The task is to find a crystal with a bulk modulus of 140.98 GPa, within 4.00 GPa, among 15 crystals that contain magnesium. Each candidate is calculated separately with MACE-MPA-0 in MACE. Previous calculations supply the formation energy for all candidates. They are listed below.

| candidate | structure | formation energy (eV/atom) |
|---|---|---|
| MgZn2Cd2S5 | R3m | −0.84 |
| Mg4SiSnO8 | P3m1 | −2.55 |
| Y2Mg3P4 | P-43m | −0.71 |
| Mg3ZnCd2O6 | Pm | −1.99 |
| Li2Mg2Pb2O5 | P-3m1 | −1.81 |
| MgCdTe2 | I-42d | −0.69 |
| MgZnCdO3 | C2/m | −1.75 |
| Lu2MgHfO6 | R3 | −3.58 |
| KYMgN2 | P-4m2 | −0.62 |
| BaLi2MgAs2O8 | P-3 | −2.20 |
| MgCdHg8Se10 | P3m1 | −0.36 |
| MgHf2O5 | Cmcm | −3.48 |
| MgZn4CdO6 | R3 | −1.69 |
| CaMg2Ni3H9 | P-3m1 | −0.32 |
| RbMgBO3 | P6_3/mmc | −2.39 |

Among crystals that contain magnesium, a higher formation energy has in earlier results mostly gone together with a lower bulk modulus. The search draws on this tendency. We begin with CaMg2Ni3H9, which gives 94.05 GPa. The result falls short of the target. We therefore turn to MgZn4CdO6, whose formation energy of −1.69 eV/atom is lower. Its value is 113.83 GPa. A straight line through the last two results puts the target at a formation energy of about −3.57 eV/atom. Among the remaining candidates, Lu2MgHfO6 comes nearest with −3.58 eV/atom, and it gives 142.65 GPa. The tolerance is satisfied. The search ends with this crystal.